**Setting the minimum direct gap of Li2NbBiO6 (R-3) by adjusting the biaxial strain in the (0001) plane**

The minimum direct gap of Li2NbBiO6 (R-3) depends on the biaxial strain in the (0001) plane, and the task is to find the setting at which it equals 3.28 eV within 0.01 eV. All calculations use HSE06@PBE in GPAW 26.7.0. Structural relaxation had been carried out with PBEsol before the properties were calculated. Only the settings 0, +0.8, +1.6 and +2.4 % are available for the runs.

As a starting point, a run at +2.4 % yields 3.13 eV. The search began at one of the two extreme settings, and the value obtained there was too low. This leaves only the settings on a single side as options, and +0.8 % was run next. It gave 3.23 eV. The last two runs define a straight line that crosses the target at about 0.00 %. Of the available settings, 0 % is closest, and it yields 3.28 eV. This is close enough to the target to end the search, which took three runs in total.